The density of La2SO6 (C2/c) depends on the biaxial strain in the (010) plane. Using CHGNet 0.3.0 in the chgnet package, we search for the setting that brings it to 5.325 g/cm³, within 0.007 g/cm³. Runs are available at -0.8, 0, +0.8 and +1.6 % and at no other settings.

At -0.8 %, the calculation yields 5.413 g/cm³. The value obtained so far is too high. Since stretching a crystal usually lowers its density, the next run uses +0.8 %, which gives 5.340 g/cm³. The result approached the target but did not reach it. The next run, at +1.6 %, gives 5.306 g/cm³. Although the target of 5.325 g/cm³ lies between the results for +0.8 % and +1.6 %, which are adjacent among the available settings, neither is close enough. Setting +0.8 % comes closest, with 5.340 g/cm³. Interpolating linearly, the target would be reached at about +1.15 %.

For reference, the following table summarises every run in the sequence in which it was performed.

```
strain (%)  density (g/cm³)
-0.8                  5.413
0.8                   5.340
1.6                   5.306
```